The task in this entry is to find the biaxial strain in the (001) plane at which the density of Hf2SiSnO8 (I-4m2) comes to 7.403 g/cm³, with a tolerance of 0.020 g/cm³. I use LDA in Quantum ESPRESSO 7.5. Calculations can be done at 0, +1, +2 and +3 % and at no other settings.

At 0 % the result is 7.519 g/cm³. Because stretching a crystal usually lowers its density, a value that is too high tells me which side to search. I choose +1 % and obtain 7.417 g/cm³. This result lies close enough to 7.403 g/cm³, and the search ends after two runs.